Tuning the mean nearest-neighbour distance of TiTa3Mo4 (Cmm2) by biaxial strain in the (010) plane

Target: a mean nearest-neighbour distance of 2.763 Å ± 0.001 Å for TiTa3Mo4 (Cmm2). Parameter varied: biaxial strain in the (010) plane. Method: EAM, LAMMPS. The available settings are limited to -0.5, 0, +0.5 and +1 %, and each run uses one of these.

At +1 % the first result is 2.768 Å. The current result is too high. It is known that stretching a crystal usually moves its atoms apart, so the search moves to +0.5 %, where the value is 2.767 Å.

Right direction, insufficient step. Next run at 0 %: 2.763 Å. This is within the tolerance, and the search ends.